The task is to find the strain along [001] under uniaxial stress at which the volume per atom of Mg3ZnO4 (P4/mmm) reaches 9.13 Å³, within 0.01 Å³. We answer it with LDA calculations in VASP 6.6.1. Calculations are available only at -4.5, -3, -1.5 and 0 %, so the answer has to be chosen from among these settings.

At -4.5 %, the first run gives a value of 8.96 Å³. We know that stretching a crystal usually gives it more volume. With the value so far too low, this tells us to continue with -1.5 %, and that run yields 9.06 Å³. The linear estimate from the last two runs is about +0.6 %, so the next run is at the nearest available setting, 0 %. It gives 9.13 Å³. This is within the tolerance, so the search ends here after three runs.